Selection from crystals of space group C2 by effective electron mass

Among 12 crystals of space group C2, a crystal with an effective electron mass of 0.43 mₑ, within 0.02 mₑ, was sought. The effective electron mass was calculated for one candidate at a time with PBEsol in the unnamed code. Earlier calculations give the following values of the band gap for the candidates.

| candidate | band gap (eV) |
|---|---|
| Ge2CO6 | 3.664 |
| Al2Cu2SeS3 | 1.490 |
| Hf3GeO8 | 4.610 |
| Al2Ag2SeS3 | 1.617 |
| Si3SnO8 | 3.543 |
| Ga3InB2P6 | 0.890 |
| Zn2Cd2Te3Se | 0.766 |
| LaYTa2O8 | 3.993 |
| Li2Al2SeS3 | 3.201 |
| Si3CO8 | 5.832 |
| SiSn3O8 | 1.312 |
| Al2Au2SeS3 | 1.594 |

Within crystals of space group C2, earlier results link a larger band gap to a larger effective electron mass in most cases. The candidates were chosen on this basis. The first candidate is Hf3GeO8, with an effective electron mass of 0.71 mₑ. This is above the target, so a crystal with a smaller band gap was chosen next: Li2Al2SeS3, whose band gap is 3.201 eV. It gives 0.42 mₑ. This crystal is the one sought, and the search ends after two runs.